Looking for the biaxial strain in the (0001) plane that gives GaN (wurtzite) a Debye temperature of 606.08 K (within 0.40 K). Using PBEsol in Quantum ESPRESSO. The available settings are 0, +1, +2 and +3 %. Nothing in between can be run.

First calculation at 0 % gives 615.06 K. The value from the first run was too high. That run was already at an end of the available settings. So the search moves to the one side left. Next is +2 %, with 609.92 K. A line through the last two points hits the target near +3.5 %. Closest option is +3 %. Got 606.36 K. This is within the tolerance of the target. The search ends.